Which of 12 crystals that contain gallium has a formation energy of −0.153 eV/atom, within 0.020 eV/atom? The formation energy is calculated one candidate at a time with PBE in the unnamed plane-wave code. The table below lists the mean nearest-neighbour distance of each candidate from earlier calculations.

| candidate | structure | mean nearest-neighbour distance (Å) |
|---|---|---|
| Lu4NbGaO10 | Cc | 1.9625 |
| AlGa2InSb2As2 | Cm | 2.5662 |
| AlGa3Sb4 | P-4m2 | 2.6907 |
| AlGaSbN | P3m1 | 2.1254 |
| LiGaAsCl | I2_12_12_1 | 2.4106 |
| ScGa5N6 | P3m1 | 1.9832 |
| GaInTe3 | R3c | 2.8008 |
| GaIn2Te2S2 | Pm | 2.6006 |
| GaIn2As3 | Imm2 | 2.5548 |
| GaAlAs2 | Cm | 2.4796 |
| HfGa | WC type | 2.9395 |
| YGa2InN4 | Cm | 2.1116 |

The choice is guided by earlier results for crystals that contain gallium. In these, the formation energy is mostly higher where the mean nearest-neighbour distance is larger.

1. First candidate: LiGaAsCl. Result: −0.752 eV/atom.
2. The result falls short of the target. We move to GaIn2Te2S2, with a larger mean nearest-neighbour distance of 2.6006 Å, and get −0.327 eV/atom.
3. The linear estimate for the mean nearest-neighbour distance is about 2.6784 Å. AlGa3Sb4 comes closest among the remaining candidates, at 2.6907 Å. Result: −0.161 eV/atom.

This crystal is the one that was looked for.